Screening films with (010) faces by ionisation energy

To find which of 14 films with (010) faces has an ionisation energy of 9.7 eV, within 0.2 eV, we run HSE06@PBE calculations in GPAW on one candidate at a time. The structures themselves were relaxed with r2SCAN, not with the method used for the values.

Earlier calculations give the band gap of each candidate:

```
candidate,crystal structure,film,band gap (eV)
MgSiN2(010),Pna2_1,6.5 Å,3.97
SiGeO4(010),Pc,21.2 Å,4.94
Ta2O5(010),Cmmm,13.0 Å,2.84
BaSnS2(010),P2_1/c,18.1 Å,2.51
TaNbO5(010),P2_1/m,7.7 Å,4.40
InAlN2(010),Pna2_1,10.0 Å,2.37
MgPbS2(010),Pmmn,17.1 Å,2.08
Ba3P4(010),Fdd2,18.3 Å,1.02
Ga3As2P(010),Imm2,17.8 Å,1.54
AlGa2InP4(010),Cm,7.8 Å,2.45
LiInSe2(010),Pna2_1,4.2 Å,3.20
Si3Ge(010),Pmc2_1,"6.7 Å, H-capped",1.74
SnSiO4(010),Cmmm,9.7 Å,3.20
CaF2(010),Pmc2_1,12.5 Å,8.02
```

Among films with (010) faces, a larger band gap mostly goes with a higher ionisation energy, according to earlier results. This helps us choose.

The first candidate is TaNbO5(010), with an ionisation energy of 7.7 eV.

The result is below the target, so we move to a larger band gap. The crystal SiGeO4(010), at 4.94 eV, gives 9.4 eV.

Too low. We pick a crystal with a larger band gap, CaF2(010) (8.02 eV), and get 9.7 eV.

This is the crystal we were looking for.